For Si7Ge2Sn7 (P3m1), the pressure that gives a change in volume per atom of −5.0 %, within 0.2 %, is sought with GFN1-xTB calculations in tblite. Available settings for runs: 1, 2, 3 and 4 GPa, and none in between.

Starting at 1 GPa gives −1.8 %. The first run used the extreme setting and gave a value that is too high, so only settings on one side remain. The next is 2 GPa, which gives −3.4 %.

The last two runs, joined by a straight line, point to about 3.0 GPa. 3 GPa is the closest available and gives −4.9 %. That meets the target of −5.0 % within tolerance. The search stops here, after three runs.